Locating the biaxial strain in the (110) plane that sets the volume per atom of TiCdCu2S4 (I-42m)

We searched for the biaxial strain in the (110) plane at which the volume per atom of TiCdCu2S4 (I-42m) equals 19.59 Å³ to within 0.02 Å³. All runs used PET-MAD-S 1.6 as implemented in UPET 0.3.1. Calculations are available only at -2.25, -1.5, -0.75 and 0 %.

At 0 %, the first calculation gave 20.02 Å³. So far the result is too high. It is known that stretching a crystal usually gives it more volume. The search therefore moves to −1.5 %. There the value is 19.75 Å³. A straight line through the last two runs reaches the target at about −2.39 %. The nearest available setting is −2.25 %, which gave 19.60 Å³. This run, at −2.25 %, gave 19.60 Å³ and met the target. In total, the search took three runs.